Finding the pressure that gives In4SiO8 (C2/m) a chosen band gap

For In4SiO8 (C2/m), we look for the pressure that gives a band gap of 3.10 eV (within 0.02 eV). Calculations with HSE06 in VASP 6.6.1 will tell us. The crystal structures were relaxed beforehand, with r2SCAN. The answer must come from the settings we can actually run. Those are 0, 4, 8, 12 and 16 GPa, and only those.

We begin with a run at 0 GPa. It returns 2.79 eV. The first run sat at the edge of the available settings. Its result was too low, so every remaining candidate lies on one side. We try 8 GPa and get 3.03 eV. A linear estimate from the last two runs puts the target near 10.3 GPa. We take the closest setting we have, 12 GPa. The result is 3.10 eV. That meets the tolerance. No further runs are needed.